### Finding the biaxial strain in the (0001) plane that gives TiCo6Si3Ge3 (P3m1) a chosen volume per atom

Calculations with PBE in VASP 6.6.1 are used to find the biaxial strain in the (0001) plane at which the volume per atom of TiCo6Si3Ge3 (P3m1) comes to 12.03 Å³, within 0.03 Å³. Calculations can be run only at the settings -3, -2, -1 and 0 %, so the answer has to be taken from among these values.

The result of the first run, at 0 %, is 12.37 Å³. It is known that stretching a crystal usually gives it more volume. As the value obtained so far is too high, the search moves to -2 %, and the result there is 12.02 Å³. The result lies within the tolerance, and the search stops here.